This page tracks a search: what pressure brings the lattice parameter a of AlInO3 (P6_3/mmc) to 3.2471 Å, to within 0.0010 Å? The calculations use PBEsol in VASP. We can run the calculations only at 0, 1.5, 3 and 4.5 GPa.

The first run, at 0 GPa, gives 3.2558 Å. With the value too high, we turn to 3 GPa, because pressure usually shortens the lattice parameters. This run gives 3.2396 Å. Fitting a straight line to the last two runs puts the target near 1.6 GPa. We take 1.5 GPa, the closest setting, which yields 3.2476 Å. This lies within the tolerance, so the search stops here after three runs.

All runs from this page appear in the following table in the order in which they were made.

| pressure (GPa) | a (Å) |
|---|---|
| 0 | 3.2558 |
| 3 | 3.2396 |
| 1.5 | 3.2476 |